# GaP (zinc blende) and the share of P replaced by N needed for a target density

This search asks which share of P replaced by N gives GaP (zinc blende) a density of 4.390 g/cm³, to within 0.080 g/cm³. Each step is a PBEsol calculation in VASP. Each candidate setting must come from this list: 0, 25, 50, 75 and 100 %.

The first run, at 100 %, gives 6.119 g/cm³. No setting lies past the first one, and that first run gives a value that is too high. The search therefore turns to the remaining side and tries 50 %, which produces 4.981 g/cm³.

A straight line through the last two runs reaches the target at about 24 %. The nearest available setting is 25 %, and it gives 4.547 g/cm³. The change moved the result toward the target but not all the way. A run at 0 % gives 4.161 g/cm³. Between 0 % and 25 %, which are adjacent settings, the result passes through 4.390 g/cm³ somewhere, but neither setting lands close enough. 25 % gets nearest, at 4.547 g/cm³. A straight-line estimate places the crossing at about 15 %.